# Finding the share of Se replaced by Te at which GeSn2Se6 (single layer) has the desired formation energy

This search concerns GeSn2Se6 (single layer): which share of Se replaced by Te brings its formation energy to −0.295 eV/atom, within 0.010 eV/atom? Each run is a calculation with PET-MAD-S 1.6 in UPET. Only the settings 0, 33.3, 50, 83.3 and 100 % are available for runs.

A first run is made at 33.3 %. It gives −0.184 eV/atom. This is too high. One run does not show which direction to take, so a second run is made at 50 %. It gives −0.122 eV/atom. From a straight line through the last two points, about 3 % is expected to meet the target. The nearest setting is 0 %, and it gives −0.290 eV/atom. The result lies within the tolerance of the target value, so the search is complete after three runs.